## Change in volume per atom across point defects in crystals that contain oxygen: search for a target value

Candidates come from a set of 9 point defects in crystals that contain oxygen, and r2SCAN calculations in the unnamed plane-wave code give the change in volume per atom of each in turn until one reaches 21.35 %, within 0.30 %. The table below collects the distance to the site's neighbours of the candidates from earlier calculations.

<table>
<tr><th>candidate</th><th>crystal structure</th><th>defect</th><th>mean distance to neighbours (Å)</th></tr>
<tr><td>Mg2Zn3O5</td><td>R-3m</td><td>Ag-doped, cell of 40 atoms</td><td>2.251</td></tr>
<tr><td>PbTiO3</td><td>P4mm</td><td>Cr-doped, cell of 40 atoms</td><td>1.894</td></tr>
<tr><td>ZrTiO4</td><td>C2/m</td><td>V-doped, cell of 36 atoms</td><td>1.922</td></tr>
<tr><td>VO2</td><td>rutile</td><td>12.5% Se</td><td>2.429</td></tr>
<tr><td>BaIn2O4</td><td>P2_1/m</td><td>Tl-doped, cell of 28 atoms</td><td>2.298</td></tr>
<tr><td>Nb2O5</td><td>C2/c</td><td>8.33% V</td><td>1.930</td></tr>
<tr><td>MgAl2O4</td><td>Imma</td><td>Zn-doped, cell of 28 atoms</td><td>2.044</td></tr>
<tr><td>GeSnO4</td><td>Cmmm</td><td>Sb-doped, cell of 24 atoms</td><td>2.040</td></tr>
<tr><td>SnO2</td><td>P4_2/mnm</td><td>Cr-doped, cell of 24 atoms</td><td>1.949</td></tr>
</table>

The choice follows a trend in earlier results for point defects in crystals that contain oxygen: where the distance to the site's neighbours is larger, the change in volume per atom is mostly larger as well. The first candidate is Cr-doped PbTiO3, with a change in volume per atom of −1.27 %. This is too low, so the next candidate has a larger distance to the site's neighbours: VO2 with 12.5% Se, at 2.429 Å. It gives 21.54 %. This meets the target of 21.35 %, and the search stops after two runs.